Using SIESTA with PBE, we search for the pressure at which Sr2Tl2PN (Pmmm) has a lattice parameter a of 4.55 Å, to within 0.01 Å. Runs can be done at 0, 0.5, 1 and 2 GPa, but not at any setting in between or beyond.

The search begins at 0 GPa, with a result of 4.61 Å. The current result is too high. Given that pressure usually shortens the lattice parameters, the setting 0.5 GPa is the sensible next step, and it yields 4.59 Å. The change helped, just not enough, so we push on to 1 GPa. The result there is 4.58 Å. A linear estimate from the last two runs points to about 2.50 GPa. We use 2 GPa, the nearest setting we can run, and obtain 4.56 Å. That meets the target of 4.55 Å. The search is complete after four runs.